### Screening crystals of space group I-4m2 for a target isotopically pure lattice thermal conductivity at 300 K

The aim is to find, among 12 crystals of space group I-4m2, a crystal whose isotopically pure lattice thermal conductivity at 300 K is 11 W/(m K), to within 1 W/(m K). Candidates are calculated one after the other using PBEsol in VASP 6.6.1.

For each candidate, the transverse speed of sound is known from earlier calculations:

```
candidate    transverse speed of sound (km/s)
MgHg2S3                                 1.663
AlGa2In2As5                             2.582
AlGa2AsP2                               3.441
NbGaO4                                  3.059
ZnCd2Se3                                1.822
MgZn2Te3                                1.917
Ga2InN3                                 3.566
Al2GaSb2As                              2.670
ZnCd2Te3                                1.692
Hg3TeS2                                 1.312
ZnCd2S3                                 2.130
TiSiO4                                  4.941
```

For crystals of space group I-4m2, earlier results point to a simple pattern: the transverse speed of sound and the isotopically pure lattice thermal conductivity at 300 K tend to rise together. A higher transverse speed of sound mostly means a higher isotopically pure lattice thermal conductivity at 300 K, and the choice follows from that.

1. A first calculation for AlGa2In2As5 yields an isotopically pure lattice thermal conductivity at 300 K of 16 W/(m K).
2. To bring the value down, a crystal with a lower transverse speed of sound is needed. ZnCd2S3, with a transverse speed of sound of 2.130 km/s, gives 11 W/(m K).

This crystal is within the tolerance, and the search is complete.